**Setting the density of TaW3Se4S4 (P3m1) by biaxial strain in the (0001) plane**

Target: a density of 8.704 g/cm³ for TaW3Se4S4 (P3m1), tolerance 0.020 g/cm³. Variable: biaxial strain in the (0001) plane. Calculations: PBE+D3(BJ) in VASP 6.6.1. Runs are available only at the following settings: -0.8, 0, +0.8 and +1.6 %.

Run 1 at 0 %: 8.597 g/cm³. Status: too low. Because stretching a crystal usually lowers its density, the search moves to -0.8 %, which yields 8.715 g/cm³. The target of 8.704 g/cm³ is met within tolerance, and the search stops here. Interpolated between runs, the value would be exactly 8.704 g/cm³ at roughly -0.725 %.